Task: find the biaxial strain in the (001) plane at which RuSi (CsCl type) has a density of 8.517 g/cm³ (tolerance 0.020 g/cm³). Method: PBEsol, in Quantum ESPRESSO. Runs can be made only at -1.6, -0.8, 0, +0.8 and +1.6 %.

First result, at 0 %, is 8.711 g/cm³.

It is known that stretching a crystal usually lowers its density. With the value too high, the search moves to +0.8 %, which gives 8.611 g/cm³.

A straight line through the last two runs reaches the target at about +1.55 %. The nearest available setting is +1.6 %, which gives 8.509 g/cm³.

This is close enough to the target, and the search ends here after three runs.

Each run described above appears below, listed in the order it was made.

```
strain (%)  density (g/cm³)
0                     8.711
0.8                   8.611
1.6                   8.509
```